## Finding the pressure that gives KLiBi2O6 (R32) a wanted band gap

Question: what pressure gives KLiBi2O6 (R32) a band gap of 0.36 eV, within 0.01 eV? Runs at several settings with PBEsol in VASP 6.6.1 answer it. The calculations are limited to 0, 3, 6, 9 and 12 GPa, and no other settings are possible.

A first calculation at 12 GPa gives 0.47 eV. First run: extreme setting, value too high. Only the settings on one side remain, so 9 GPa comes next. Result: 0.41 eV. From the last two results, a straight line meets the target at roughly 6.5 GPa. The run at 6 GPa, the closest available, gives 0.36 eV. The result falls within the tolerance. No further runs are needed.